Finding the biaxial strain in the (0001) plane that gives Cd6Te5Se (P31m) a chosen volume per atom

The aim is to find the biaxial strain in the (0001) plane at which Cd6Te5Se (P31m) has a volume per atom of 36.2 Å³, within 0.1 Å³. Method: PBE in VASP 6.6.1. The search is limited to 0, +0.8, +1.6 and +2.4 %, as runs at other settings are not possible.

The first run, at 0 %, gives 35.1 Å³. The value so far is too low. Since stretching a crystal usually gives it more volume, the next setting is +0.8 %. It gives 35.5 Å³. A linear estimate from the last two runs puts the target near +2.20 %. The closest setting, +2.4 %, gives 36.2 Å³. Close enough to the target. Search finished after three runs.